To find which of 11 films with (001) faces reaches an ionisation energy of 2.6 eV (within 0.1 eV), candidates were run one by one with RPBE in SIESTA. All geometries come from an earlier relaxation with PBE. Earlier calculations give the band gap for every candidate, as listed below.

| candidate | crystal structure | film | band gap (eV) |
|---|---|---|---|
| MoPbO4(001) | I4_1/a | 15.4 Å | 2.73 |
| HfO2(001) | P2_1/c | 5.2 Å | 4.36 |
| Ag2Te(001) | P2_1/c | 7.7 Å | 0.64 |
| ScTaO4(001) | P2/c | 10.3 Å | 3.30 |
| MgTi2O5(001) | Cmcm | 15.2 Å | 2.14 |
| Sc2AlN3(001) | I4/mmm | 6.5 Å | 0.80 |
| Ag2CO3(001) | P2_1/m | 15.0 Å | 0.89 |
| HfSiO4(001) | I4_1/a | 7.9 Å | 4.56 |
| ScAlO3(001) | C2/m | 19.2 Å | 3.84 |
| CaSe(001) | rock salt | 11.9 Å | 2.48 |
| SrZrO3(001) | Pnma | 11.7 Å | 3.73 |

Within films with (001) faces, the band gap and the ionisation energy have tended to rise together: those with a larger band gap mostly have a higher ionisation energy. This informs the choice. First up is SrZrO3(001), at 5.3 eV. That is too high, so a crystal with a smaller band gap is next: Sc2AlN3(001), with a band gap of 0.80 eV. It gives 2.6 eV. Since this crystal fits, the search stops after two runs.